### What strain along [001] under uniaxial stress gives SiGe3C4 (P-43m) the volume per atom we are after

To find the strain along [001] under uniaxial stress at which SiGe3C4 (P-43m) has a volume per atom of 11.506 Å³ (within 0.010 Å³), I did a series of PBEsol runs with Quantum ESPRESSO 7.5. Bear in mind that the only settings available for runs are -1, 0, +1 and +2 %.

At 0 %, the starting point, the result was 11.473 Å³. Because stretching a crystal usually gives it more volume, a value that is too low tells you which side of the range to search. I therefore went to +1 % and got 11.529 Å³. None of the available settings gets within the tolerance. The target of 11.506 Å³ sits between the results for 0 % and +1 %, adjacent settings, and the better of them is +1 % with 11.529 Å³. A linear interpolation suggests the target would be reached at about +0.6 %.